Finding a wanted electron affinity among films with (11-20) faces

The task is to find which of 11 films with (11-20) faces has an electron affinity of 4.59 eV, within 0.07 eV. The electron affinity is calculated for one candidate at a time, with PBEsol in the unnamed code. For each candidate, the band gap is known from previous calculations. The table collects these values.

\begin{tabular}{lrrr}
\hline
candidate & crystal structure & film & band gap (eV) \\
\hline
In5P3N2(11-20) & R3m & 5.8 Å & 0.5 \\
ZnCdSe2(11-20) & R3m & 4.1 Å & 2.1 \\
AlIn4Sb2P3(11-20) & R3m & 8.6 Å & 1.0 \\
GeSn3C2(11-20) & P3m1 & 3.7 Å & 0.6 \\
Ge3TeSeS(11-20) & P3m1 & 7.9 Å & 0.8 \\
Na3I2Br(11-20) & P-6m2 & 8.6 Å & 3.6 \\
BaHfAs2(11-20) & R-3m & 4.0 Å & 0.9 \\
Mg2CdHgTe4(11-20) & P3m1 & 9.2 Å & 1.7 \\
RbSrCO3F(11-20) & P-6m2 & 7.9 Å & 3.6 \\
GeSn(11-20) & P3m1 & 4.3 Å, H-capped & 1.5 \\
NaBiS2(11-20) & R-3m & 8.1 Å & 1.8 \\
\hline
\end{tabular}

Earlier results for films with (11-20) faces show a trend. Those with a larger band gap mostly have a smaller electron affinity. This guides the choice. The rule applies only to films with (11-20) faces. First candidate: GeSn3C2(11-20). The calculation gives 4.22 eV. The result is too low. Next comes In5P3N2(11-20), with a smaller band gap of 0.5 eV. Its value is 4.54 eV. That is the crystal looked for. No further candidates are needed.